## Screening crystals of space group C2/m for a target shear modulus

We seek a crystal with a shear modulus of 83.1 GPa, within 5.0 GPa, among 14 crystals of space group C2/m. Each candidate is calculated in turn with PET-OMat-S, using UPET 0.3.1.

The table below lists the mean nearest-neighbour distance for each candidate. These values come from earlier calculations.

| candidate | mean nearest-neighbour distance (Å) |
|---|---|
| Ti3WO8 | 1.98 |
| MnFeCo2Ni4 | 2.50 |
| Co2NiS4 | 2.24 |
| Fe3Te4 | 2.56 |
| CaZrCo4Si4 | 2.38 |
| NbW2Si6 | 2.64 |
| TaNbVC3 | 2.17 |
| AlIn4N5 | 2.23 |
| Sc7GaN8 | 2.23 |
| Y2Al3InN6 | 2.16 |
| ScAl3Ga2N6 | 2.05 |
| Nb4CrN5 | 2.13 |
| CuAu4 | 2.70 |
| Ba5SeS4 | 3.23 |

Earlier results for crystals of space group C2/m show that the mean nearest-neighbour distance and the shear modulus mostly move in opposite directions. This trend guides the choice of candidates. The first candidate is Fe3Te4. Its shear modulus comes out as 43.3 GPa. Since the result is too low, a candidate with a smaller mean nearest-neighbour distance is chosen. Co2NiS4 has a mean nearest-neighbour distance of 2.24 Å and gives 46.9 GPa. The value falls short of the target, so the search moves to a smaller mean nearest-neighbour distance. The next candidate, Ti3WO8, has 1.98 Å. It yields 83.4 GPa. This crystal meets the target of 83.1 GPa within the tolerance. Three runs were needed in total.